# The bulk modulus of Ru (fcc) and the share of Ru replaced by Rh needed to reach a given value

Using PBEsol+D3(BJ)-ATM in the unnamed plane-wave code, we search for the share of Ru replaced by Rh at which the bulk modulus of Ru (fcc) equals 350 GPa to within 2 GPa. The only settings at which we can run the calculation are 0, 25, 50, 75 and 100 %.

We begin at 0 %, where the calculation yields 359 GPa. The first run was made at one end of the range of settings, and its value came out too high. Only settings on one side of it are left to try, so we turn next to 50 %, which gives 340 GPa. By a linear estimate from the last two runs, the target should lie at about 24 %. The run at 25 %, the nearest setting available, gives 350 GPa. With 350 GPa at 25 %, the target of 350 GPa is reached, and the search ends after three runs.